At which thickness of a film with (11-20) faces does the minimum direct gap of Cs2O (R-3m) come to 1.047 eV, within 0.005 eV? We answer this with r2SCAN+D4 calculations in VASP. The structures used here come from a relaxation with r2SCAN. The available settings are 4.1, 6.2, 8.3 and 10.3 Å. No others can be used.

We start at 6.2 Å. The result is 1.106 eV. The value lies above the target. The direction is not yet known. So we try 8.3 Å, which gives 1.113 eV.

The value moved away from the target. So we switch sides and run at 4.1 Å. The result is 1.045 eV. The target of 1.047 eV is met within the tolerance. The search stops here.

The runs are summarized in the following table. They appear in the order in which they were carried out.

```
thickness (Å),minimum direct gap (eV)
6.2,1.106
8.3,1.113
4.1,1.045
```